## Identifying a candidate with the required minimum direct gap among crystals of two elements

Using CP2K 2026.2 with LDA, the minimum direct gap is calculated for candidates from 10 crystals of two elements, one at a time, until one reaches 0.56 eV within 0.10 eV. Earlier calculations give the following values of formation energy for the candidates.

\begin{tabular}{lr}
\hline
candidate & formation energy (eV/atom) \\
\hline
P3N5 (Imm2) & -0.660 \\
Y2Se3 (P-3m1) & -1.813 \\
B6P (R-3m) & -0.305 \\
TiO2 (C2/m) & -3.396 \\
Si5Ge (I-4m2) & 0.007 \\
SnS2 (CdI2 type) & -0.499 \\
MgS (zinc blende) & -1.435 \\
TiO2 (P4\_2/mnm) & -3.395 \\
Sn3N4 (I-43d) & 0.008 \\
MoTe2 (R3m) & -0.209 \\
\hline
\end{tabular}

In earlier work on crystals of two elements, those with a higher formation energy were mostly found to have a smaller minimum direct gap. Candidates are picked with this in mind. The first candidate is TiO2 (P4_2/mnm), whose minimum direct gap comes out at 1.78 eV. The result lies above the target. The next choice, Y2Se3, has a higher formation energy of -1.813 eV/atom and gives 1.40 eV. Since the result is above the target, P3N5 is chosen next for its higher formation energy of -0.660 eV/atom. Its result is 3.05 eV. With P3N5 the value drifted away from the target instead of approaching it. This indicates that the formation energy is not the whole story, and the search continues. With the value above the target, a candidate with a higher formation energy is needed, and Sn3N4 (0.008 eV/atom) gives 0.63 eV. This crystal is therefore the one being looked for.